This search targets a minimum optical phonon frequency of 212 cm⁻¹, within 20 cm⁻¹, among 14 crystals of the WC type. Each candidate is calculated separately with PET-MAD-S 1.6 in UPET.

The following table gives the known mean atomic mass of every candidate.

| candidate | mean atomic mass (u) |
|---|---|
| RuMo | 99 |
| SrLa | 113 |
| AgSb | 115 |
| WP | 107 |
| LiAl | 17 |
| NbN | 53 |
| WC | 98 |
| ZnPb | 136 |
| TaN | 97 |
| MoSb | 109 |
| AlAg | 67 |
| MoN | 55 |
| NbP | 62 |
| ZrHf | 135 |

Guided by earlier results for crystals of the WC type, in which the minimum optical phonon frequency is mostly lower where the mean atomic mass is higher, the search proceeds accordingly.

The search begins with WP. Its calculated minimum optical phonon frequency is 327 cm⁻¹.

The value is too high. Next comes ZrHf, with a higher mean atomic mass of 135 u, giving 88 cm⁻¹.

Drawing a straight line through the last two results suggests a mean atomic mass near 120 u. The nearest remaining candidate is AgSb (115 u), giving 54 cm⁻¹.

Against expectation, the value for AgSb moved away from the target, showing that mean atomic mass is not all that counts. Since the value lies below the target, we choose MoSb, a crystal with a lower mean atomic mass (109 u). It returns 225 cm⁻¹.

No further candidates need to be examined, since this crystal meets the tolerance.